Among 13 crystals that contain magnesium, the one with a band gap of 1.215 eV is to be found, to within 0.100 eV. The candidates are calculated one at a time in GPAW 26.7.0 with WC. The structures were not relaxed in these calculations. They had already been relaxed with r2SCAN.

Before the search is started, the mean atomic mass is known for every candidate, as shown below.

```
candidate             mean atomic mass (u)
MgAuP (P4/nmm)                       84.08
MgZn2Te3 (P3m1)                      89.64
MgAl2 (Cmcm)                         26.09
MgCdB4H16 (Cmm2)                      8.91
MgTiO3 (P4mm)                        24.03
Mg3Zn3Cd2O8 (Cm)                     38.87
MgCd2Te3 (P3m1)                     105.32
Mg3Se2S (I-4m2)                      43.82
Mg2CdBi2 (P-3m1)                    115.80
MgHfO3 (P4mm)                        50.16
MgHg2Te3 (P3m1)                     134.71
MgGeAsP (I2_12_12_1)                 50.71
MgGeN2 (I-42d)                       31.24
```

The choice of candidates can be guided by earlier results for crystals that contain magnesium. In those, the band gap was mostly smaller when the mean atomic mass was higher.

1. First, MgHfO3 is calculated, and a value of 2.085 eV is found.
2. This result is too high, so a crystal with a higher mean atomic mass is chosen next: MgAuP, whose mean atomic mass is 84.08 u. It gives 0.000 eV.
3. By a linear estimate through the last two points, a mean atomic mass of about 64.31 u would be needed. Of the candidates not yet calculated, MgGeAsP comes nearest, at 50.71 u, and its result is 1.159 eV.

This crystal is therefore the one that was looked for, and the search is complete.